# A search among crystals of space group Fm-3m for a given volume per atom: progress report

Which of the 10 crystals of space group Fm-3m reaches a volume per atom of 16.3 Å³, within 0.2 Å³? We answer this by calculating candidates one at a time with PBEsol+D3(BJ) in GPAW. To guide the choice, the table gives the mean atomic mass of every candidate, which we already have.

```json
[
  {"candidate": "Cs2InAgCl6", "mean atomic mass (u)": 70.1},
  {"candidate": "Ti3Ta", "mean atomic mass (u)": 81.1},
  {"candidate": "Fe3Ge", "mean atomic mass (u)": 60.0},
  {"candidate": "Ti3Si", "mean atomic mass (u)": 42.9},
  {"candidate": "AlNi3", "mean atomic mass (u)": 50.8},
  {"candidate": "Mn3Si", "mean atomic mass (u)": 48.2},
  {"candidate": "Ti3Al", "mean atomic mass (u)": 42.6},
  {"candidate": "Ta3Ru", "mean atomic mass (u)": 161.0},
  {"candidate": "AlCu3", "mean atomic mass (u)": 54.4},
  {"candidate": "Ti3Sn", "mean atomic mass (u)": 65.6}
]
```

For crystals of space group Fm-3m, previous results suggest that the mean atomic mass and the volume per atom tend to rise together: a higher mean atomic mass mostly means a larger volume per atom. The search makes use of this. For the first candidate, Cs2InAgCl6, the result is 26.9 Å³. The target lies lower, so we went to a crystal with a lower mean atomic mass: Ti3Al, at 42.6 u, which gives 15.4 Å³. The last two results define a straight line that reaches the target at a mean atomic mass of about 44.8 u. Among those left, Ti3Si is closest (42.9 u), and its result is 14.3 Å³. Against the rule of thumb, Ti3Si takes us further from the target. Clearly the mean atomic mass is not the only factor. Since the value is too low, we picked Fe3Ge, which has a higher mean atomic mass of 60.0 u. The result is 11.0 Å³. This is a step away from the target. Fe3Ge does not follow the rule of thumb, so the mean atomic mass cannot be the whole story. Since the value is too low, we picked Ti3Sn, which has a higher mean atomic mass of 65.6 u. The result is 16.4 Å³. The result lies close enough to 16.3 Å³, which makes this crystal the one we wanted. The search ended after five runs.